# Ag3Sn (Pmmn): search over strain along [010] under uniaxial stress for a target transverse strain

Aim of this series: the strain along [010] under uniaxial stress giving Ag3Sn (Pmmn) a transverse strain of -0.24 % within 0.05 %, found from runs with HSE06 in the unnamed plane-wave code. We could run the calculations at -1.5, -0.75, +0.75 and +1.5 %, and at no other settings.

First run at +1.5 %: -0.45 %. So far the result was too low. It is known that a crystal that is stretched in one direction usually shrinks across it. On that basis +0.75 % was chosen next. It gave -0.23 %. The search ended here, since the result was inside the tolerance. Total: two runs. For exactly -0.24 %, interpolation between the runs gave a setting of about +0.784 %.